Target: a shear modulus of 62.96 GPa (within 1.00 GPa) for Si (diamond). The share of Si replaced by Ge is varied and each setting is calculated with PBE in VASP 6.6.1. Calculations are available only at 0, 25, 50, 87.5 and 100 %.

Starting at 100 %, the run gives 40.03 GPa. Because the first run, at the end of the range, gave too low a value, all remaining candidates lie on one side. The next is 87.5 %, with a result of 44.35 GPa. A straight line through the last two runs reaches the target at about 34 %. The nearest available setting, 25 %, gives 59.44 GPa. By linear estimate from the last two runs, the target lies near 10 %. The run at 0 %, the closest setting available, gives 62.74 GPa. This satisfies the tolerance. No more settings are tried.